Biaxial strain in the (100) plane needed for a given density in MnAlFe2 (Heusler)

The aim is to find the biaxial strain in the (100) plane at which MnAlFe2 (Heusler) has a density of 7.448 g/cm³, within 0.020 g/cm³. Method: PBEsol in VASP 6.6.1. The search is limited to -1, 0, +1 and +2 %, as runs at other settings are not possible.

At +1 % the result is 7.230 g/cm³. 0 % comes next, because stretching a crystal usually lowers its density and the value so far is too low. It gives 7.338 g/cm³. A straight line through the two latest runs points to about -1.0 %. The run at -1 %, closest to it, gives 7.449 g/cm³. That result is close enough to 7.448 g/cm³. The search stops after three runs.